The task is to find which of 9 crystals that contain indium has a volume per atom of 10.44 Å³, to within 0.80 Å³. The volume per atom is calculated for one candidate at a time with rev-vdW-DF2 in VASP 6.6.1.

The candidates and their known mean atomic masses are listed below.

```
candidate	mean atomic mass (u)
In2IBr (Amm2)	109
InB3N4 (C2/m)	25
In2Ge2Te5 (P-3m1)	113
InB4As5 (R3m)	53
InGeBi3Te7 (P3m1)	142
InBN2 (P-62m)	38
Al5In3Se8 (Cm)	69
LaIn (CsCl type)	127
InCuSn (I4mm)	99
```

In crystals that contain indium, earlier calculations show the volume per atom tending to be larger when the mean atomic mass is higher. Candidates are chosen with this in mind. The first calculation, for In2Ge2Te5, yields 29.45 Å³. Being too high, this points towards a lower mean atomic mass. The candidate InB3N4, with a mean atomic mass of 25 u, gives 10.59 Å³. This crystal fits the target, and the search stops here.